### Which of the crystals of space group P6_3/mmc that contain lead has the wanted mean nearest-neighbour distance

This search goes through 12 crystals of space group P6_3/mmc that contain lead to find one whose mean nearest-neighbour distance is 2.828 Å, within 0.030 Å. Candidates are run one at a time with r2SCAN in the unnamed plane-wave code.

The following table gives the known mean atomic mass of each candidate.

```
candidate,mean atomic mass (u)
AgSiPb,114.4
Li2SiPb,62.3
InSiPb,116.7
ZnPb3,171.7
CaPb2,151.5
Nb2PbC,101.3
CdSiPb,115.9
LiSnPb,110.9
Mg2SiPb,71.0
Ag2SiPb,112.8
NbPbS2,91.1
LiSiPb,80.7
```

The search is guided by a trend seen in earlier results for crystals of space group P6_3/mmc that contain lead. Those with a higher mean atomic mass mostly also have a larger mean nearest-neighbour distance.

Our first calculation, for InSiPb, gives a mean nearest-neighbour distance of 3.055 Å. The target lies below this result, so the search continues with NbPbS2, which has a lower mean atomic mass of 91.1 u. It yields 2.595 Å. The linear estimate from the last two results is a mean atomic mass of about 104.1 u. We take Nb2PbC, the nearest candidate left with 101.3 u, and obtain 2.419 Å. The result for Nb2PbC does not follow the rule of thumb and moves away from the target. We keep in mind that the mean atomic mass is not the only factor and go on. Since the value is too low, we pick AgSiPb, whose mean atomic mass is higher at 114.4 u. The calculation gives 2.920 Å. From a straight line through the last two points, the target should lie near a mean atomic mass of 112.0 u. Among the remaining candidates, Ag2SiPb (112.8 u) is closest, and it yields 2.853 Å. Since this matches 2.828 Å within the tolerance, the search ends with this crystal.